Target: a shear modulus of 28 GPa, within 2 GPa. Candidates: 15 crystals of space group R-3m that contain oxygen. Each is calculated in turn with PET-OMat-S, using UPET.

Earlier calculations give the volume per atom of each candidate:

| candidate | volume per atom (Å³) |
|---|---|
| Li4NiRu3O8 | 9.29 |
| CdNiO2 | 11.39 |
| ZnPdO2 | 11.97 |
| Li3Fe3PdO8 | 10.22 |
| Li3Fe3PtO8 | 10.33 |
| NiO | 9.43 |
| Sr3Mn2O8 | 14.23 |
| LaGe2BiO6 | 18.86 |
| AlFeAu2O4 | 11.66 |
| CuRhO2 | 11.99 |
| MgCoO2 | 9.68 |
| CaPd4O8 | 14.53 |
| Zn2Ni3O5 | 9.72 |
| ScAuO2 | 14.19 |
| CuAg2O2 | 12.47 |

Earlier results for crystals of space group R-3m that contain oxygen show that those with a larger volume per atom mostly have a lower shear modulus. This guides the choice.

The search starts with NiO, which gives 90 GPa. The value exceeds the target, so the choice moves to a larger volume per atom. CaPd4O8 (14.53 Å³) gives 34 GPa. Too high, so next a crystal with a larger volume per atom: LaGe2BiO6, at 18.86 Å³. It gives 28 GPa. This crystal meets the target 28 GPa, and the search ends.